### Effect of share of Au replaced by In on the volume per atom of Au (bcc)

Calculations with PET-OMAD-S in UPET locate the share of Au replaced by In that brings the volume per atom of Au (bcc) to 17.039 Å³, within 0.400 Å³. The runs are restricted to 0, 25, 50, 75 and 100 %.

The first run, at 100 %, gives 25.831 Å³. The next run uses 50 % and gives 20.064 Å³. It lies on the only remaining side, because the first run, at an extreme setting, was too high. A straight line through the last two runs reaches the target at about 24 %, and the nearest available setting, 25 %, gives 17.948 Å³. Going further in the same direction, the run at 0 % gives 16.981 Å³. The target of 17.039 Å³ is thus met within the tolerance.